At which pressure does FeBiS3 (R3m) reach a lattice parameter c of 7.659 Å, within 0.040 Å? We settle this with PBEsol calculations done in VASP. Only the settings 0, 2, 4 and 8 GPa are available for runs.

At 0 GPa, the starting point, the result is 8.156 Å.
Our current value was too high. Physics helps here: pressure usually shortens the lattice parameters. That fixes the side of the next setting, 4 GPa, and the run there gave 7.637 Å.
This lies close enough to the target value of 7.659 Å, so no further runs are needed.
For exactly 7.659 Å, interpolation between the runs gives a setting of about 3.83 GPa.